Which of 12 crystals of two elements has a bulk modulus of 67.5 GPa, to within 7.0 GPa? Candidates are calculated one after another with PBE in the unnamed code.

The mean nearest-neighbour distance of each candidate is known from earlier calculations and is listed below.

```
candidate   structure  mean nearest-neighbour distance (Å)
Al2Pt          I4/mcm                               2.6466
ZrO2         I4_1/amd                               2.0829
OsO3        ReO3 type                               1.8792
Mo3B             Cmcm                               2.3289
NbZn3      Cu3Au type                               2.7843
Ge3N4           Fd-3m                               1.9454
CoCu          WC type                               2.4991
CrH2         fluorite                               1.7807
SnAs        rock salt                               2.9018
In7Mo           Im-3m                               3.1606
SnO2             Pbcn                               2.0644
Tl2Pt          I4/mcm                               2.9418
```

For crystals of two elements, previous results show a tendency for the bulk modulus to be lower where the mean nearest-neighbour distance is larger. This is used to guide the search. Calculated first, Mo3B gives a bulk modulus of 272.3 GPa. Too high, so In7Mo is tried next, with a larger mean nearest-neighbour distance of 3.1606 Å. Its result is 47.7 GPa. A straight line through the last two results puts the target at a mean nearest-neighbour distance of about 3.0873 Å. Among the remaining candidates, Tl2Pt comes nearest, with 2.9418 Å, and it gives 63.6 GPa. This crystal therefore meets the target of 67.5 GPa within the tolerance and is the one sought.